Using PBEsol in VASP 6.6.1, the biaxial strain in the (001) plane is varied until the volume per atom of TaNbCN (Pm) lies within 0.02 Å³ of 11.11 Å³. The available settings were limited to -1, 0, +1 and +2 %.

Starting at 0 %, the calculation gives 10.95 Å³. With the value too low, the choice of the next setting follows from the fact that stretching a crystal usually gives it more volume. It is +1 %, with a result of 11.11 Å³. That result lies close enough to 11.11 Å³, so no further run is needed.